For CdPb5Te6 (C2/m), we want the strain along [010] under uniaxial stress at which its volume per atom equals 34.24 Å³ within 0.03 Å³. Runs with PBE in the unnamed plane-wave code settle this. Calculations were possible only at 0, +1.5, +3 and +4.5 %.

The first run, at +1.5 %, gives 34.45 Å³.

The value so far is too high. Since stretching a crystal usually gives it more volume, the next setting should lie on the side that corrects this, so we try 0 %, which gives 34.26 Å³.

The result is within the tolerance, so the search is complete after two runs in total.